The mean nearest-neighbour distance of NdGa (Cmcm) as a function of biaxial strain in the (010) plane, with a search for a target value

At which biaxial strain in the (010) plane does the mean nearest-neighbour distance of NdGa (Cmcm) reach 2.872 Å, within 0.004 Å? I answer this with PET-OMat-S calculations in UPET 0.3.1. My calculations cover -2, -1, 0, +1 and +2 % and nothing else.

I start at −2 %, which gives 2.863 Å. So far the result is too low, and stretching a crystal usually moves its atoms apart. I therefore tried −1 % next and got 2.883 Å. None of the available settings gives a result within the tolerance. The target of 2.872 Å sits between the values for −2 % and −1 %, which are neighbours. Of the two, −2 % is closer, at 2.863 Å. Drawing a straight line between them, I estimate the target at about −1.6 %.